Among 9 films that contain phosphorus, I search for an ionisation energy of 5.11 eV within 0.02 eV, using optB86b-vdW in VASP for one candidate after another. The calculations start from structures previously relaxed with r2SCAN. From earlier calculations, I already have the band gap for every candidate:

```
candidate         crystal structure    film  band gap (eV)
In3SbAsP(010)                    Cm   8.9 Å            0.9
HgP4(010)                    P2_1/c  15.6 Å            0.5
Al2BAsP2(100)                 I-4m2   7.3 Å            0.2
InB3Sb2P2(11-20)                R3m   9.3 Å            0.4
InBP2(11-20)                   P3m1   7.2 Å            0.7
AlInP2(100)                   P-4m2  14.0 Å            1.0
Na3PN2O6(010)                  Imm2  15.7 Å            2.4
BaZn2P2(100)                 I4/mmm   7.9 Å            0.4
AlGaPN(11-20)                  P3m1   8.7 Å            0.7
```

Earlier results for films that contain phosphorus show that those with a larger band gap mostly have a higher ionisation energy. I used this to choose among the candidates. I start with Na3PN2O6(010), whose ionisation energy comes out at 5.45 eV. Too high, so next comes AlInP2(100) with a smaller band gap of 1.0 eV, giving 5.43 eV. Since the value is above the target, I choose HgP4(010), whose band gap is smaller at 0.5 eV. Its result is 5.09 eV. This crystal meets the target of 5.11 eV, which ends the search.